The question was which of 8 crystals of space group Pm-3m that contain fluorine had a bulk modulus of 62 GPa, within 2 GPa. The bulk modulus was calculated with PBE in VASP, one candidate at a time.

Earlier calculations had already given the formation energy for every candidate. These values are collected below.

```
candidate	formation energy (eV/atom)
Ba3CdF8	-3.434
BaSr3F8	-3.922
Ca3PbF8	-3.530
Na4Br3F	-1.799
Na4BrF3	-2.263
Ca3PF3	-2.667
Sr3PbF8	-3.555
Sr3CdF8	-3.484
```

Earlier results for crystals of space group Pm-3m that contain fluorine had shown that those with a higher formation energy mostly had a lower bulk modulus, and this guided the choice.

Starting with Ca3PF3, the calculation gave 48 GPa.

This was too low, so a crystal with a lower formation energy was taken next: Sr3CdF8, whose formation energy was -3.484 eV/atom. It gave 71 GPa.

As the value was above the target, Ba3CdF8 was calculated next, having a higher formation energy, -3.434 eV/atom. It gave 62 GPa.

This result met the target of 62 GPa within the tolerance, so the crystal sought had been identified after three runs.